At which shear strain between [100] and [001] does Ba2CdS3 (Pnma) reach a minimum direct gap of 2.100 eV, within 0.004 eV? We answer that by running PBEsol calculations in Quantum ESPRESSO. We can only run it at 0, +1.8, +3.6 and +5.4 %, so those are the settings to pick from.

Starting at 0 %, we get 2.119 eV.

Too high on the first try, and that was at the end of the range, so there is nothing further in that direction. We go to +3.6 %, which comes out at 2.066 eV.

A straight line through the last two runs hits the target at about +1.3 %. The nearest setting we can use is +1.8 %, which gives 2.100 eV.

That lands inside the tolerance around the target of 2.100 eV, so we stop.